Which of the 13 crystals of space group I-42m has a volume per atom of 17.40 Å³, within 0.60 Å³? To answer this, candidates were calculated one after another with PET-OMAD-S in UPET 0.3.1. The candidates and their known mean atomic masses are listed in the table below.

| candidate | mean atomic mass (u) |
|---|---|
| K6ZnCdH10 | 23 |
| TiCu2HgTe4 | 111 |
| Zr3TiO8 | 37 |
| Ga3AlAs4 | 67 |
| Na2CdSnTe4 | 98 |
| GaIn3Te4 | 116 |
| BaLi2GeS4 | 44 |
| AlInTl2Se4 | 108 |
| Cu2HgCl4 | 67 |
| Au3PS4 | 94 |
| La2WO6 | 62 |
| K3NbO8 | 28 |
| AlAgHg2Se4 | 106 |

Among crystals of space group I-42m, earlier results show that a higher mean atomic mass generally goes with a larger volume per atom. This trend guided the choice of candidates. The search started with Au3PS4, yielding 20.41 Å³. To lower the value, a candidate with a lower mean atomic mass was selected. Ga3AlAs4, with 67 u, gave 22.79 Å³. Ga3AlAs4 did not follow the expected trend and moved the result away from the target. Since the mean atomic mass evidently does not account for everything, further candidates were calculated. To lower the value, a candidate with a lower mean atomic mass was selected. BaLi2GeS4, with 44 u, gave 21.92 Å³. Since the value was too high, K6ZnCdH10 was calculated next, its mean atomic mass of 23 u being lower. The result was 17.54 Å³. This crystal thus satisfies the target of 17.40 Å³ and concludes the search.